For VGe2Sb (R3m), the biaxial strain in the (0001) plane is varied until the Fermi velocity reaches 2.489 ×10⁵ m/s within 0.007 ×10⁵ m/s. All runs use PBEsol in GPAW. The workflow accepts -1.6, -0.8, 0, +0.8 and +1.6 % as settings and no others.

The search starts at −1.6 %, where the result is 2.570 ×10⁵ m/s. With the first run at an end of the range and its value too high, only one direction is left to explore. The workflow continues with 0 %: 2.504 ×10⁵ m/s. The last step went the right way but not far enough. The next run goes further, to +1.6 %, and gives 2.436 ×10⁵ m/s. With the target bracketed by 0 % and +1.6 %, the search continues at +0.8 %, which gives 2.468 ×10⁵ m/s. Between 0 % and +0.8 % the result passes the target of 2.489 ×10⁵ m/s, but both values stay outside the tolerance and no further setting is available. The best result is 2.504 ×10⁵ m/s, at 0 %. A straight line through the two results reaches the target at about +0.33 %.